FeNi (P4/mmm): volume per atom against strain along [001] under uniaxial stress

Task: find the strain along [001] under uniaxial stress at which FeNi (P4/mmm) has a volume per atom of 10.71 Å³, within 0.01 Å³. The runs use PBEsol in VASP. We can run the calculation at -2.4, -1.2, 0, +1.2 and +2.4 % only.

Start at 0 %. The result is 10.77 Å³.

So far the value is too high. Since stretching a crystal usually gives it more volume, we move to -1.2 %. The result is 10.75 Å³.

A linear estimate from the last two runs gives about -3.6 %. The closest setting we can use is -2.4 %. The result is 10.71 Å³.

The value lies within the tolerance, so we stop.